Of 8 films with (010) faces that contain oxygen, one is sought whose electron affinity is 3.583 eV, within 0.100 eV. Runs use PBEsol in CP2K, one candidate after another. Each candidate has a known band gap from earlier calculations. They are as follows.

| candidate | crystal structure | film | band gap (eV) |
|---|---|---|---|
| CdPbO2(010) | P2_1/m | 8.0 Å | 2.05 |
| HfWN2O2(010) | Pc | 5.0 Å | 2.41 |
| Zn2CdO3(010) | Imm2 | 15.0 Å | 0.54 |
| HfSiO4(010) | Cmmm | 9.8 Å | 1.06 |
| GeSnO4(010) | Cmmm | 6.6 Å | 0.98 |
| TiO2(010) | Pnma | 5.6 Å | 3.43 |
| LaTaO4(010) | P2/c | 11.3 Å | 3.98 |
| Ta2O5(010) | Cmmm | 6.6 Å | 1.90 |

Earlier results suggest a rule for films with (010) faces that contain oxygen. Those with a larger band gap mostly show a smaller electron affinity, and the next candidate is picked accordingly. For HfWN2O2(010), the first candidate, the electron affinity is 5.184 eV. Since the value is too high, LaTaO4(010) is chosen for its larger band gap of 3.98 eV. Its result is 2.815 eV. On a linear estimate the target needs a band gap of about 3.47 eV. Among the remaining candidates, TiO2(010) is closest at 3.43 eV. Its result is 4.470 eV. The search stops here without a result. The target was 3.583 eV. Going by the rule and the values gathered, the band gap should lie between 3.43 eV and 3.98 eV, yet no candidate still to be tried falls within those bounds. LaTaO4(010) came closest, at 2.815 eV.